We searched for the pressure that brought the minimum direct gap of LiZnP (half-Heusler) to 1.92 eV, within 0.04 eV, using LDA calculations performed with PySCF. All crystal structures had been relaxed with PBEsol before these calculations. The grid of settings comprised 0, 3, 6 and 12 GPa only.

A first calculation was made at 3 GPa and gave 1.72 eV. The result fell short of the target. With only one point available, the direction of change was unknown, and a further run at 6 GPa gave 1.91 eV. This agreed with the target of 1.92 eV within the tolerance, and no more runs were needed after two runs.